**A target band gap among films that contain aluminium**

The aim is to find which of 10 films that contain aluminium has a band gap of 5.19 eV, within 0.09 eV. The band gap is calculated for one candidate at a time with r2SCAN in VASP 6.6.1. The table below lists the mean nearest-neighbour distance of every candidate, taken from earlier calculations.

| candidate | crystal structure | film | mean nearest-neighbour distance (Å) |
|---|---|---|---|
| Al2In3As3P2(11-20) | R3m | 4.1 Å | 2.4198 |
| AlP(10-10) | NiAs type | 12.4 Å | 2.4789 |
| Al2GaSb3(010) | Imm2 | 6.5 Å | 2.6655 |
| Al4RuMo(100) | Cmmm | 4.5 Å | 2.5915 |
| AlSb(110) | zinc blende | 6.6 Å | 2.6661 |
| Al2O3(100) | C2/m | 22.9 Å | 1.7833 |
| Al4GaAs5(010) | Cm | 4.0 Å | 2.3843 |
| AlInTl2Se4(100) | I-42m | 4.0 Å | 2.6756 |
| AlAg3(100) | Pmmn | 4.6 Å | 2.7791 |
| Al2AsP(110) | Pmn2_1 | 6.8 Å | 2.3293 |

The next candidate was chosen using a trend from earlier results for films that contain aluminium: a larger mean nearest-neighbour distance mostly goes with a smaller band gap.

The first calculation, for AlP(10-10), gives 0.00 eV.

The value lies below the target. The next candidate, Al2O3(100), has a smaller mean nearest-neighbour distance of 1.7833 Å and gives 5.21 eV.

The search stopped here, since this crystal gives the required value within the tolerance.